This section seeks the biaxial strain in the (010) plane that brings the volume per atom of Si2GeO6 (C2) to 13.996 Å³ within 0.020 Å³, using a series of PBE calculations in VASP 6.6.1. The set of settings at which calculations were possible is limited to 0, +0.5, +1 and +1.5 %.

Calculated at 0 %, the value is 13.657 Å³. At this stage the result is too low. It is known that stretching a crystal usually gives it more volume, and the search therefore moves to +0.5 %. This setting gives 13.763 Å³. A straight line through the last two results reaches the target at about +1.60 %. The nearest available setting is +1.5 %, which gives 13.998 Å³. With this result inside the tolerance, the search is complete after three runs.

The runs described above are collected in the following table, in the order in which they were carried out.

```
strain (%)  volume per atom (Å³)
0                         13.657
0.5                       13.763
1.5                       13.998
```